Which biaxial strain in the (0001) plane gives NaMoSO (R3m) a Fermi velocity of 4.47 ×10⁵ m/s, within 0.01 ×10⁵ m/s? Runs with PW91 in SIESTA settle it. Structures were relaxed beforehand with r2SCAN. The available settings are -1, 0, +1 and +2 %, and no others.

We start at 0 % and obtain 4.44 ×10⁵ m/s. The value falls short of the target. To find the direction, a second run is made at −1 %. It gives 4.47 ×10⁵ m/s. The result is close enough to 4.47 ×10⁵ m/s, and the search ends here.